# Matching a required formation energy within a set of crystals of space group Fm-3m

Among 8 crystals of space group Fm-3m, one with a formation energy of -1.939 eV/atom (within 0.080 eV/atom) is sought. Candidates are calculated one after the other with PET-MAD-S 1.6 in UPET 0.3.1.

Values of mean nearest-neighbour distance known from earlier calculations are listed below for each candidate:

```
candidate  mean nearest-neighbour distance (Å)
YScF6                                   2.0349
Li6CdCl8                                2.5917
BaSrSn6                                 3.4770
InMo3                                   2.7902
CdCu6Cl8                                2.5557
Li3Ge                                   2.6806
K2HgBiF6                                2.4892
Cs2InCuI6                               3.1152
```

For crystals of space group Fm-3m, earlier results show that a larger mean nearest-neighbour distance mostly goes with a higher formation energy. This was used to guide the choice.

1. The search begins with Li3Ge. Its formation energy comes out as -0.347 eV/atom.
2. Too high a value is obtained, so the search moves to a smaller mean nearest-neighbour distance. YScF6, at 2.0349 Å, gives -4.346 eV/atom.
3. Taking the last two results as a straight line, the target corresponds to a mean nearest-neighbour distance of roughly 2.4235 Å. K2HgBiF6 (2.4892 Å) is the nearest remaining candidate, and -2.319 eV/atom is obtained for it.
4. A straight line through the last two results puts the target at a mean nearest-neighbour distance of about 2.5744 Å. Of the remaining candidates, Li6CdCl8 comes nearest (2.5917 Å), and it gives -1.937 eV/atom.

The result lies within tolerance, so this is the crystal being searched for.